Determination of the share of Se replaced by Te at which InCuSeS (P1) attains a specified transverse speed of sound

Calculations with PET-OMat-S+D3(BJ) in UPET are used to establish the share of Se replaced by Te that gives InCuSeS (P1) a transverse speed of sound of 1.929 km/s, to within 0.005 km/s. No settings other than 25, 50, 75 and 100 % are available for runs.

A first calculation is made at 25 %, with the result 1.970 km/s. At the outermost setting used in the first run, the value came out too high, which leaves only the settings on one side. Of these, 75 % is taken next and gives 1.919 km/s. Since the target falls between the values obtained at 25 % and 75 %, a run is made at 50 %, between them, giving 1.931 km/s. The tolerance is met, and no further runs are needed. In all, three runs were made. The exact target, 1.929 km/s, corresponds to about 54.2 % when the runs are interpolated.